Crystals that contain tin screened for a target band gap

Which of 8 crystals that contain tin has a band gap of 0.96 eV, to within 0.09 eV? Candidates are calculated one after another with LDA in SIESTA. All structures used here were previously relaxed with PBE.

The values of the mean atomic mass, known beforehand for all candidates, are given in the table below.

```
candidate           mean atomic mass (u)
Si3Sn (R3)                          50.7
MnNi2Sn (Heusler)                   72.8
MnCo2RuSn2 (P-3m1)                  85.2
SnS2 (Fd-3m)                        60.9
CaSc2SnO6 (R3)                      34.5
SrSn2PbO6 (P4mm)                    62.8
SiGeSn2O8 (Imm2)                    38.8
HfSi2SnO8 (I-4m2)                   40.1
```

For crystals that contain tin, previous results show a tendency for the band gap to be smaller where the mean atomic mass is higher. This is used to guide the search.

The search begins with MnNi2Sn, for which the calculated band gap is 0.00 eV.

Too low. The search turns to SnS2, whose mean atomic mass of 60.9 u is lower, and finds 0.99 eV.

The target is reached for SnS2, at 0.99 eV, after two runs in total.